Calculations with PBE (VASP) are used to find the share of Al replaced by In that brings the density of AlAg (WC type) to 8.7 g/cm³, within 0.1 g/cm³. Calculations are available only at the following settings: 0, 25, 50, 75 and 100 %.

An initial run at 75 % gives 8.2 g/cm³. Too low. To determine the trend, a second run is made at 25 %, yielding 7.2 g/cm³. The step went the wrong way. A run on the opposite side, at 100 %, gives 8.6 g/cm³. The target is met at 100 % with 8.6 g/cm³, after three runs in total.